At which pressure does GeTe (R3m) have a volume per atom of 25.96 Å³? A deviation of up to 0.10 Å³ is accepted. The search uses optB88-vdW calculations run in VASP. No runs can be made at settings other than 0, 1, 2 and 4 GPa.

The first run is made at 0 GPa. It gives 28.47 Å³. Status: the value is too high. Known relation: pressure lowers the volume per atom. Next setting: 2 GPa. Result: 27.02 Å³.

A straight line through the last two runs reaches the target at about 3.5 GPa. The nearest available setting is 4 GPa. It gives 25.95 Å³. The target of 25.96 Å³ is met within the tolerance. The search stops here.